## Among crystals with the spinel structure, one crystal with the wanted volume per atom

Here, 11 crystals with the spinel structure are candidates for a volume per atom of 27.82 Å³, with a tolerance of 0.60 Å³. Their volumes per atom are calculated singly with PET-OMat-S, run in UPET 0.3.1, until one fits. The table below gives the known mean atomic mass of every candidate.

<table>
<tr><th>candidate</th><th>mean atomic mass (u)</th></tr>
<tr><td>Mn2ZnTe4</td><td>98</td></tr>
<tr><td>MgTi2O4</td><td>26</td></tr>
<tr><td>Mn2ZnSe4</td><td>70</td></tr>
<tr><td>Pd2SiO4</td><td>44</td></tr>
<tr><td>Mn2ZnS4</td><td>43</td></tr>
<tr><td>Sc2MnSe4</td><td>66</td></tr>
<tr><td>CoNi2S4</td><td>44</td></tr>
<tr><td>Y2ZnSe4</td><td>80</td></tr>
<tr><td>Co2SiO4</td><td>30</td></tr>
<tr><td>Ti2FeS4</td><td>40</td></tr>
<tr><td>ZrFe2O4</td><td>38</td></tr>
</table>

Earlier results for crystals with the spinel structure show that those with a higher mean atomic mass mostly also have a larger volume per atom, and this guides the choice among the candidates.

The search starts with Sc2MnSe4, which gives 24.75 Å³.

Since the value is too low, the next candidate should have a higher mean atomic mass. Y2ZnSe4, with 80 u, gives 27.40 Å³.

This crystal fulfils the requirement, and no further candidates need to be examined.